Tuning the maximum atomic spin moment of Mn3Co3Sn2 (Amm2) by biaxial strain in the (001) plane

Search for the biaxial strain in the (001) plane that brings the maximum atomic spin moment of Mn3Co3Sn2 (Amm2) to 2.02 μB, within 0.01 μB. The values are calculated with LDA in VASP. Before these calculations, the structures were relaxed with PBE. Only the following settings are available: -3, -2, -1 and 0 %.

The first run is at 0 %. It gives 2.17 μB.

A value that is too high at an end setting leaves one direction open. The search takes that direction. -1 % gives 2.07 μB.

The value moved toward the target but did not reach it. A run further on, at -3 %, gives 1.98 μB.

A straight line through the last two runs reaches the target at about -2.1 %. The nearest available setting is -2 %. It gives 2.02 μB.

The target was 2.02 μB. This result is within the tolerance, so the search ends.